**Selecting from crystals of space group Pm-3m by net spin moment per atom**

This record asks which of 11 crystals of space group Pm-3m has a net spin moment per atom of 1.274 μB, to within 0.060 μB. The net spin moment per atom is calculated for one candidate at a time with PBEsol in Quantum ESPRESSO 7.5. Values of volume per atom from earlier calculations are listed for every candidate below.

\begin{tabular}{lr}
\hline
candidate & volume per atom (Å³) \\
\hline
AlFe3Si & 14.0 \\
Mn3NCl3 & 16.0 \\
AlFe3Ge & 15.6 \\
V3InN4 & 9.7 \\
Mn3AlN & 10.3 \\
AlFe3B & 10.7 \\
Fe3NiN & 10.2 \\
AlFe3C & 10.2 \\
Fe8Co3Ni & 13.1 \\
GaCo3N & 10.1 \\
Cr3GaP & 15.1 \\
\hline
\end{tabular}

Earlier work on crystals of space group Pm-3m suggests that their volumes per atom and net spin moments per atom mostly rise together, a larger volume per atom going with a larger net spin moment per atom. That guided the selection here.

First candidate: GaCo3N, 0.486 μB.

Too low. Moving to a larger volume per atom, the search takes AlFe3Si, at 14.0 Å³, which returns 0.983 μB.

The value is below the target, so Cr3GaP is chosen for its larger volume per atom of 15.1 Å³. Its result is 1.253 μB.

As this is close enough to the target of 1.274 μB, no further crystals were examined.